Using PBEsol in GPAW 26.7.0, the pressure was adjusted from run to run to bring the density of Ag2Ge2O3 (R-3m) to 6.915 g/cm³, within 0.020 g/cm³. The available settings are limited to 0, 1.5, 3, 4.5 and 6 GPa.

At 0 GPa, the starting point, the result is 6.796 g/cm³. The current value is too low, and pressure raises the density. The search therefore continued with 1.5 GPa, which produced 6.910 g/cm³. The result falls within the tolerance, which completes the search.